Calculations with PBE+D3(BJ) in GPAW 26.7.0 were used to determine the biaxial strain in the (0001) plane at which Sn2SeS3 (P3m1) attains a mean nearest-neighbour distance of 2.5974 Å, within 0.0020 Å. Only the settings -1, 0, +1 and +2 % are accessible in the present set of runs.

At 0 %, the initial calculation yields 2.6090 Å. At this stage the result was too high. It is known that stretching a crystal usually moves its atoms apart, so −1 % was chosen next, giving 2.5988 Å. The result agrees with the target of 2.5974 Å within the tolerance, so the search stopped here.